**Determination of the biaxial strain in the (0001) plane that sets the density of WMoSeS3 (P3m1)**

At which biaxial strain in the (0001) plane does the density of WMoSeS3 (P3m1) come to 7.008 g/cm³, to within 0.008 g/cm³? Calculations with SevenNet-l3i5+D3(BJ) in SevenNet 0.13.0 are used to find out. Calculations are available only at the following settings: -1.5, -1, -0.5 and 0 %.

Run 1 at -0.5 % gives 7.061 g/cm³.

The last value is too high. Because stretching a crystal usually lowers its density, the search moves to 0 %. The result there is 7.009 g/cm³. This is within the tolerance, and the search ends.